**Volume per atom of AlBN2 (P-3m1) as a function of pressure**

The aim is to find the pressure at which AlBN2 (P-3m1) has a volume per atom of 12.04 Å³, within 0.04 Å³. The volume per atom is calculated with PBE+D3(BJ) in Quantum ESPRESSO. Calculations are available only at 0, 0.5, 1 and 2 GPa.

We start at 2 GPa, which gives 11.49 Å³. So far the value is too low. The next setting, 1 GPa, is chosen on the side indicated by the fact that pressure lowers the volume per atom, and it gives 11.82 Å³. The last two runs, joined by a straight line, point to about 0.33 GPa. At 0.5 GPa, the nearest available setting, the result is 12.03 Å³. This meets the target of 12.04 Å³ within the tolerance, and no further runs are needed.